Calculations with VASP 6.6.1, using PBEsol, are performed candidate by candidate in order to find which of 12 crystals of space group I-42m has a shear modulus of 61.5 GPa, within 3.0 GPa. Previous calculations provide the mean nearest-neighbour distance for all of the candidates. These values are given below.

```
candidate   mean nearest-neighbour distance (Å)
Al4SbAs2P                                  2.44
Si7Ge                                      2.36
In2CdSnP4                                  2.53
AlGa2InAs4                                 2.48
CaCu2SnSe4                                 2.49
Si7C                                       2.09
Cs2HgSnTe4                                 3.04
B4AsP3                                     1.97
MgZn2CdS4                                  2.37
Cu2HgSiSe4                                 2.38
Zn3CdO4                                    2.00
Cd4TeSeS2                                  2.59
```

Earlier results for crystals of space group I-42m show that those with a larger mean nearest-neighbour distance mostly have a lower shear modulus, and this guides the choice of candidate. The calculation for AlGa2InAs4, the first candidate, yields 37.1 GPa. Being too low, the result points towards a smaller mean nearest-neighbour distance. The choice falls on Si7Ge (2.36 Å), which gives 60.6 GPa. This is the crystal that was looked for, and no further candidates need be examined.